Screening crystals of space group Pmn2_1 by formation energy

A formation energy of −2.08 eV/atom is wanted, within 0.07 eV/atom. The candidates are 11 crystals of space group Pmn2_1. Each is calculated in turn, with PBE+U in VASP. The volume per atom of each candidate is known from earlier calculations. The values are listed below.

```
candidate	volume per atom (Å³)
KNbMn3O9	12.7
CsNbCo2O6	18.5
Mg2Mn3O8	10.6
KTaMn3O9	12.6
Li2MnSiO4	10.9
EuMn2Fe2Ge2	15.8
CaMgFe4O8	11.9
MnAg5O4	15.4
MnTl5O4	26.1
Zn3FeO4	12.6
Na5CoO4	13.9
```

Earlier results for crystals of space group Pmn2_1 show that those with a larger volume per atom mostly have a higher formation energy. This is used to guide the choice.

For Na5CoO4, taken first, a formation energy of −1.54 eV/atom is found.

The value is too high. The next candidate, Li2MnSiO4, has a smaller volume per atom (10.9 Å³). For it, −2.70 eV/atom is obtained.

Too low a value is found. Next comes KNbMn3O9, whose volume per atom is larger, at 12.7 Å³. The result is −2.11 eV/atom.

This crystal is accordingly the one looked for, and no further crystals are examined.